### Screening of crystals of space group Cmmm for a target transverse speed of sound

Among 11 crystals of space group Cmmm, a crystal with a transverse speed of sound of 1.92 km/s (tolerance 0.06 km/s) was sought. Each candidate was calculated in turn with SevenNet-0 in SevenNet.

From earlier calculations, the mean nearest-neighbour distance was available for every candidate:

| candidate | mean nearest-neighbour distance (Å) |
|---|---|
| NbWSi4 | 2.661 |
| BaSrAl8 | 2.838 |
| BaSrHf2O6 | 2.233 |
| La4TeSO4 | 2.599 |
| YbPd3Pt2 | 2.739 |
| Ba3ZrNb2O9 | 2.245 |
| BaSrPb2O6 | 2.300 |
| Zn2SiO4 | 1.830 |
| LuNbO4 | 2.042 |
| NbSb2O7F | 1.997 |
| Na2PrTe2F | 2.855 |

The choice was guided by earlier results for crystals of space group Cmmm, among which a larger mean nearest-neighbour distance mostly went with a lower transverse speed of sound.

The initial candidate, Ba3ZrNb2O9, yielded a transverse speed of sound of 3.42 km/s.

Too high. The next candidate, Na2PrTe2F, had a larger mean nearest-neighbour distance (2.855 Å) and gave 1.95 km/s.

The requirement was met, and no further crystals were examined.